This work finds, by LDA (VWN) calculations with FLEUR, the strain along [001] under uniaxial stress for which the band gap of ScGaO3 (Pnma) equals 4.04 eV to within 0.01 eV. Prior to these calculations, the geometries were relaxed using PBE. The accessible settings are limited to -1.5, -0.75, 0, +0.75 and +1.5 %.

Initially, at 0 %, the value is 3.99 eV.
Below target after one run, the search continues at +0.75 %, with a result of 3.94 eV.
Linear estimation from the last two points suggests about -0.75 %, so -0.75 % is run next, yielding 4.03 eV.
Since this matches the target of 4.04 eV within the tolerance, no further runs are needed.